# Finding a crystal with a chosen minimum direct gap among crystals of three elements

The goal is to find which of 9 crystals of three elements has a minimum direct gap of 0.8 eV, within 0.2 eV. The minimum direct gap is calculated with G0W0@HSE06 in VASP, one candidate at a time. A relaxation with HSE06 was done first. The calculations here use the resulting structures. Each candidate has a known mean atomic mass. These values are given below.

```
candidate  structure  mean atomic mass (u)
NbAlO4          C2/m                 30.65
TiPbS3          P4mm                 70.25
SiC2N4         Pn-3m                 15.45
Rb2PtCl6       Fm-3m                 64.30
ZnSnAs2        I-42d                 83.48
GaBN2            R3m                 27.14
Ga2TeSe         Ima2                 86.50
Sc2GaN3         C2/c                 33.61
InBN2            R3m                 38.41
```

Earlier results for crystals of three elements show a trend. Those with a higher mean atomic mass mostly have a smaller minimum direct gap. We use this to guide the choice.

The first candidate is Rb2PtCl6. Its minimum direct gap comes out as 5.1 eV. Since the value is too high, the search moves to a higher mean atomic mass. The next candidate is Ga2TeSe, with 86.50 u. It gives 0.7 eV. The result lies within the tolerance. This crystal is the answer, found after two runs.